# Search among crystals of space group I4/mmm that contain nitrogen for a target density

Using LDA in VASP 6.6.1, we calculate the density of 13 crystals of space group I4/mmm that contain nitrogen one by one until one reaches 4.7 g/cm³ within 0.3 g/cm³. Each candidate's mean atomic mass is known beforehand:

```
candidate  mean atomic mass (u)
W4N3                     111.05
Zr2HfCN2                  66.83
Zr2HfN3                   67.16
ZrV4N5                    36.50
Sc2InN3                   41.13
Sc3In2N5                  43.45
KNa2BN2                   20.65
Li2CN2                    10.78
KLi2BN2                   15.30
Ti2NbN3                   38.44
Mo4N3                     60.83
ZrCr4N5                   36.92
LaN2                      55.64
```

For crystals of space group I4/mmm that contain nitrogen, earlier results link a higher mean atomic mass mostly to a higher density. The next candidate is chosen accordingly.

The first calculation, for KLi2BN2, gives 2.3 g/cm³.

Since the value is too low, we pick ZrCr4N5, whose mean atomic mass is higher at 36.92 u. The result is 6.8 g/cm³.

Linear estimate from the last two results: mean atomic mass about 26.83 u. Nearest remaining: KNa2BN2, with 20.65 u, giving 2.4 g/cm³.

A straight line through the last two results puts the target at a mean atomic mass of about 29.15 u. Of the remaining candidates, ZrV4N5 comes nearest (36.50 u) and gives 6.6 g/cm³.

The search has ended without a match. The results so far and the search rule put the wanted mean atomic mass between 20.65 u and 36.50 u, but no untried candidate falls in that range. The closest result came from ZrV4N5, with 6.6 g/cm³.